**Choosing biaxial strain in the (001) plane to set the mean nearest-neighbour distance of ZnTe (zinc blende)**

Question: what biaxial strain in the (001) plane gives ZnTe (zinc blende) a mean nearest-neighbour distance of 2.614 Å, within 0.001 Å? The runs below use revPBE+D3(BJ) as implemented in CP2K. The settings I can compute are limited to -3.6, -2.4, -1.2 and 0 %.

The first run, at 0 %, gives 2.622 Å.

The value so far is too high. Since stretching a crystal usually moves its atoms apart, I moved to -2.4 %, which gives 2.606 Å.

The linear estimate from the last two runs is about -1.2 %. I run the closest setting, -1.2 %, and get 2.614 Å.

This meets the target within the tolerance, which ends the search after three runs.